### Target density of BaZrN2 (P4/nmm): scan over strain along [001] under uniaxial stress

Calculations with PBEsol in SIESTA 5.4.2 were run for BaZrN2 (P4/nmm) to find the strain along [001] under uniaxial stress giving a density of 5.882 g/cm³, within 0.006 g/cm³. Runs were limited to -1.5, 0, +1.5 and +3 %, and the answer was sought among these settings only.

Starting at 0 %, the calculation returned 5.925 g/cm³. The result was too high, and it is known that stretching a crystal usually lowers its density. The search therefore moved to +3 %, which gave 5.843 g/cm³. A straight line through the last two runs reached the target at about +1.6 %. The nearest available setting was +1.5 %, which gave 5.883 g/cm³. That result was close enough to 5.882 g/cm³, so the search stopped after three runs.